Which of 9 crystals that contain manganese has a volume per atom of 10.56 Å³, within 0.20 Å³? To find out, we calculate the volume per atom with PBE+U in VASP, one candidate at a time.

Here are the candidates with their mean atomic mass, which is known in advance.

| candidate | structure | mean atomic mass (u) |
|---|---|---|
| K3Mn2SbO6 | C2/m | 37 |
| CaMnNiO4 | Pmmn | 31 |
| Tb2Mn2O7 | Fd-3m | 49 |
| MnAgF3 | R-3 | 44 |
| Mn3NiAs2O9 | C2 | 34 |
| Mg3Mn2O6 | R-3c | 25 |
| Mn6O7F5 | Cm | 30 |
| Mg2Mn3O8 | Pmn2_1 | 26 |
| NaMnAgF6 | P4_2nm | 33 |

A useful guide here comes from earlier results for crystals that contain manganese. In these, a higher mean atomic mass is mostly found together with a larger volume per atom, and we chose candidates accordingly.

Our first choice is CaMnNiO4, with a calculated volume per atom of 11.93 Å³. The result is above the target. Following the rule of thumb, we turn to a lower mean atomic mass and try Mg3Mn2O6 (25 u), which gives 10.61 Å³. That matches the target of 10.56 Å³, and so this crystal is the one sought. The search took two runs in total.